**Search over biaxial strain in the (001) plane for a chosen volume per atom of TiCu (P4/nmm)**

This section looks for the biaxial strain in the (001) plane that gives TiCu (P4/nmm) a volume per atom of 13.04 Å³, within 0.02 Å³. All runs use LDA in VASP 6.6.1. Calculations are available only at -4.5, -3, -1.5 and 0 %.

The search starts at 0 %. The result is 13.38 Å³. A result that is too high calls for a change of setting. The change is chosen because stretching a crystal usually gives it more volume. −1.5 % is taken next. It yields 13.22 Å³. A linear estimate gives about −3.2 %. The run is made at −3 %, as close as the settings allow. The result is 13.11 Å³. A straight line through the last two runs reaches the target at about −4.0 %. The nearest available setting is −4.5 %. It gives 13.04 Å³. This value is close enough to the target. The search is complete.